The aim is to identify the biaxial strain in the (0001) plane for which the volume per atom of TaMoSe2S2 (P-6m2) equals 18.900 Å³ to within 0.050 Å³. This is addressed by calculations with VASP at the PBE+D3(BJ) level. The settings accessible to the calculations are restricted to -3, -2, -1 and 0 %.

The search is started at 0 %, which yields 19.252 Å³.

The last value was found to be too high. This points to the side of -1 %, because stretching a crystal usually gives it more volume, and a value of 18.927 Å³ was obtained with that setting. Since the deviation from 18.900 Å³ is within the tolerance, this setting was accepted and the search was terminated after two runs.